### Target effective electron mass in crystals of four elements

Target: an effective electron mass of 0.607 mₑ, within 0.020 mₑ. Candidates: 10 crystals of four elements. Method: PBEsol in the unnamed code, one candidate at a time. The following table gives the known minimum direct gap of the candidates. All values are from earlier calculations.

| candidate | structure | minimum direct gap (eV) |
|---|---|---|
| LuScAl2O6 | I-42m | 3.04 |
| Ba3In2S3O3 | Imm2 | 1.04 |
| CdAg2SiS4 | I-42m | 1.03 |
| MgCd5Te4Se2 | P3m1 | 0.43 |
| CaAlGaSe4 | I-4 | 2.31 |
| AlGa5As5P | P3m1 | 0.65 |
| ScAlInN3 | P3m1 | 1.70 |
| BeAl2SiN4 | I-42m | 3.28 |
| RbYSeO | Pmm2 | 0.77 |
| LaYSc2O6 | P4/mmm | 2.53 |

The choice follows a trend seen in earlier results for crystals of four elements. When the minimum direct gap is larger, the effective electron mass is mostly larger too.

The first candidate is RbYSeO. Its effective electron mass comes out as 0.375 mₑ. Too low. We pick a candidate with a larger minimum direct gap, ScAlInN3 (1.70 eV). The result is 0.594 mₑ. This is the one that was looked for. The search stops after two runs.